Calculations with PBE in the unnamed code are used to find out at which pressure the lattice parameter c of Sc3GaO6 (R-3) equals 14.42 Å, to within 0.03 Å. The set of settings for which runs can be carried out is fixed to 0, 3, 6 and 12 GPa.

At 0 GPa, the first calculation gives 14.77 Å.

A result that is too high can be corrected with a known relation, namely that pressure usually shortens the lattice parameters. Following it, the search continues at 3 GPa, which gives 14.60 Å.

A straight line through the last two runs reaches the target at about 6.2 GPa. The nearest available setting is 6 GPa, which gives 14.44 Å.

With this result inside the tolerance, the workflow stops, having used three runs in total.